Determination of the biaxial strain in the (110) plane at which Ga2HgSe4 (I-4) attains a prescribed minimum direct gap

For Ga2HgSe4 (I-4), the biaxial strain in the (110) plane is sought at which the minimum direct gap amounts to 0.916 eV, with a tolerance of 0.006 eV. Calculations with WC in SIESTA serve to find it. The geometries had been obtained in advance by relaxation with r2SCAN. The settings open to calculation are restricted to -3, -2, -1 and 0 %.

The first run, at -1 %, gives 1.022 eV. The result lies above the target, and one run does not indicate the direction of change. A second run is therefore made at 0 %, giving 1.046 eV.

The last step went in the wrong direction, so the next run is made at -2 %, on the other side. It gives 0.981 eV. A further step in the same direction is needed, and the run at -3 % gives 0.919 eV. The deviation from the target of 0.916 eV is within the tolerance, so the search stops here, after four runs in all.